Which of 10 single layers has a density of states near the Fermi level of 0.835 states/eV per atom, within 0.030 states/eV per atom? To find out, we run revPBE calculations in SIESTA 5.4.2, one candidate per run. From earlier calculations we already know the mean nearest-neighbour distance of each candidate:

```
candidate   mean nearest-neighbour distance (Å)
VBrO                                       2.17
ZrSnSe4                                    2.75
TaO2                                       2.09
CoSe2                                      2.43
ZrSnTe4                                    2.96
NbSO                                       2.24
HfWTe2Se2                                  2.69
HfSnTe2Se2                                 2.79
CoS2                                       2.28
CoTe2                                      2.60
```

Going by earlier results for single layers, those whose mean nearest-neighbour distance is larger mostly have a density of states near the Fermi level that is lower. That steers the next pick.

Our first calculation is for ZrSnSe4, which comes to 0.227 states/eV per atom. The result lies below the target. The next candidate therefore has a smaller mean nearest-neighbour distance, namely NbSO at 2.24 Å, and gives 1.224 states/eV per atom. Drawing a straight line through these two points, the target falls near a mean nearest-neighbour distance of 2.44 Å. Closest among the remaining crystals is CoSe2 (2.43 Å), which gives 1.089 states/eV per atom. The result exceeds the target, and the search turns to a larger mean nearest-neighbour distance. The choice is CoTe2, at 2.60 Å, which yields 0.828 states/eV per atom. Here we have it: this crystal is the one we wanted.